## A search of single layers by ionisation energy

The goal is to find which of 11 single layers has an ionisation energy of 8.091 eV, within 0.090 eV. The ionisation energy is calculated with HSE06@PBE in GPAW, one candidate at a time. These calculations start from structures that had already been relaxed with LDA.

The next table shows one value per candidate. It is the band gap, taken from earlier calculations.

| candidate | band gap (eV) |
|---|---|
| WMoS4 | 2.4 |
| BN | 5.6 |
| MgBr2 | 6.2 |
| Mg4IBr7 | 5.6 |
| GeBi2Te2S2 | 0.6 |
| WMo3Se2S6 | 2.4 |
| Sn8TeSe4S3 | 1.1 |
| GaN | 3.7 |
| MoS2 | 2.4 |
| ZnCd3I8 | 3.2 |
| AlN | 4.1 |

The choice of candidate follows earlier results. For single layers, the band gap and the ionisation energy mostly rise together.

The first candidate is Sn8TeSe4S3. Its ionisation energy comes out as 4.221 eV. The last result is below the target. So I looked for a larger band gap. MgBr2 has a band gap of 6.2 eV and gives 8.045 eV. The target of 8.091 eV is met within the tolerance. The search over crystals took two runs.